This section searches 9 crystals that contain tantalum for one with a minimum direct gap of 3.47 eV to within 0.06 eV, calculating the minimum direct gap of each candidate in turn with LDA in GPAW 26.7.0. Structures: relaxed with PBE prior to the calculations reported here. Each candidate is listed with its mean atomic mass, which is already known.

```
candidate       structure  mean atomic mass (u)
TaFeSb       half-Heusler                   120
Ta3O7F               Cmmm                    61
TaNbO5               P2/m                    51
TaNbAl2N4O2            P1                    42
LaTaPb2O6              R3                    83
Ta3SbO10               Pm                    59
K6TaNbO16              C2                    32
TaBiO4              P-4m2                    76
Sr2TaAlO6           Fm-3m                    48
```

Earlier results for crystals that contain tantalum show that those with a higher mean atomic mass mostly have a smaller minimum direct gap. This guides the choice of candidates.

1. The search begins with TaFeSb, for which the calculated minimum direct gap is 1.32 eV.
2. This is too low, so a crystal with a lower mean atomic mass is next: Sr2TaAlO6, with a mean atomic mass of 48 u. It gives 3.49 eV.

With a deviation from 3.47 eV inside the tolerance, this crystal is the one sought.